**Setting the volume per atom of V3Pt (Pm-3n) by strain along [001] under uniaxial stress**

For V3Pt (Pm-3n), I searched for the strain along [001] under uniaxial stress that gives a volume per atom of 14.066 Å³, within 0.010 Å³. The runs used PET-OMat-S in UPET. Any run would have to use one of 0, +1, +2 and +3 %.

I started at +3 %. That gives 14.132 Å³. The current value is too high. The relevant fact here is that stretching a crystal usually gives it more volume. Following it, the next setting is +2 %. That run gives 14.060 Å³.

This is close enough to 14.066 Å³. The search ends after two runs. For exactly 14.066 Å³, interpolation between the runs gives about +2.08 %.